One candidate at a time, PBEsol calculations in VASP are used to find which of 11 crystals of three elements reaches a minimum direct gap of 1.47 eV, to within 0.09 eV.

Values of volume per atom for the candidates are known from earlier calculations and are given in the following table.

| candidate | structure | volume per atom (Å³) |
|---|---|---|
| IrSbSe | P2_13 | 19.7 |
| YAlO3 | Imma | 10.1 |
| GaB2N3 | Imm2 | 7.4 |
| AlCuCl4 | Cmmm | 20.6 |
| MgHgS2 | P3m1 | 24.0 |
| PbAs2O6 | P-31m | 12.8 |
| Ca2HN | P-3m1 | 15.8 |
| Lu2MgS4 | spinel | 22.9 |
| WMoO6 | Pmma | 13.9 |
| CaZnO2 | I4_1/amd | 11.7 |
| CaZn3O4 | I-42m | 13.0 |

The selection was guided by earlier results for crystals of three elements, according to which those with a larger volume per atom mostly have a smaller minimum direct gap. First run, WMoO6: minimum direct gap 0.20 eV. This is too low, so a crystal with a smaller volume per atom is taken next: GaB2N3, with 7.4 Å³. It gives 3.07 eV. From a straight line through the latest two points, a volume per atom of about 11.0 Å³ is expected. CaZnO2 (11.7 Å³) is calculated next: 3.02 eV. Since the result is too high, CaZn3O4 follows, its volume per atom being larger at 13.0 Å³. It gives 1.45 eV. This result meets the target of 1.47 eV, so the crystal sought has been found, after four runs.